Aim: find the biaxial strain in the (11-20) plane at which the density of Li7NbO6 (R3) reaches 2.94 g/cm³, within 0.01 g/cm³. Calculations with MACE-MPA-0 in MACE answer this. Only the settings -1, 0, +1 and +2 % can be computed.

Start at +2 %. The run gives 2.87 g/cm³.

The value is too low. We know that stretching a crystal usually lowers its density. So we move to 0 %. The result is 2.94 g/cm³.

This lies within the tolerance. The search is complete after two runs.